## Finding a crystal with the wanted maximum zone-centre phonon frequency without LO shift among crystals of space group P3m1

Which of these 12 crystals of space group P3m1 has a maximum zone-centre phonon frequency without LO shift of 350 cm⁻¹, within 20 cm⁻¹? I calculated the maximum zone-centre phonon frequency without LO shift with PBEsol in the unnamed plane-wave code, one candidate at a time. From earlier calculations I have the volume per atom for every candidate:

| candidate | volume per atom (Å³) |
|---|---|
| Al3AsP2 | 21.2 |
| HfNbW2N4 | 10.4 |
| Pb4TeSe2S | 36.1 |
| ZrMo2CN2 | 10.6 |
| Zr2TiMoN4 | 10.9 |
| AlGaSbAs | 25.7 |
| Ag2RhIr | 15.1 |
| InAgSe2 | 27.6 |
| TaSi3C4 | 11.3 |
| AlNiCu | 12.0 |
| RuMoSiC | 11.8 |
| Si5Sn | 22.2 |

Among crystals of space group P3m1, a larger volume per atom has mostly gone with a lower maximum zone-centre phonon frequency without LO shift in earlier results, so I let that guide which candidate to try. First candidate: Ag2RhIr, with 227 cm⁻¹. Too low. I moved to HfNbW2N4, whose volume per atom is smaller at 10.4 Å³, and got 646 cm⁻¹. By a straight line through the two latest results, the target lies near a volume per atom of 13.7 Å³. So next is AlNiCu, at 12.0 Å³: 347 cm⁻¹. This crystal is the match, and the search is finished after three runs.